Searching crystals that contain tantalum for a crystal with a wanted density of states near the Fermi level

This search covers 10 crystals that contain tantalum and targets a density of states near the Fermi level of 1.409 states/eV per atom within 0.020 states/eV per atom. The density of states near the Fermi level is calculated for each candidate in turn, with PBE in FLEUR. The geometries used here come from earlier relaxations with r2SCAN.

The candidates and their known mean atomic mass are as follows.

```
candidate          mean atomic mass (u)
Ta5NbN3 (Cm)                        116
TaNbC2 (P-6m2)                       74
TaN (wurtzite)                       97
TiTa2WSi4 (Pmm2)                     88
ZrTaB2 (P4/mmm)                      73
Ta3Au (Pm-3n)                       185
TiTaSi2Ge2 (F222)                    72
TaSi (Cmmm)                         105
TaWSi2C4 (P3m1)                      59
TaW (P3m1)                          182
```

For crystals that contain tantalum, earlier results suggest that the density of states near the Fermi level is mostly higher where the mean atomic mass is higher, and the search follows this trend.

We start with TiTaSi2Ge2, which gives 0.289 states/eV per atom. The result is below the target. Next is Ta3Au, with a higher mean atomic mass of 185 u, giving 1.417 states/eV per atom. This crystal fits the search, and no further candidates need to be checked.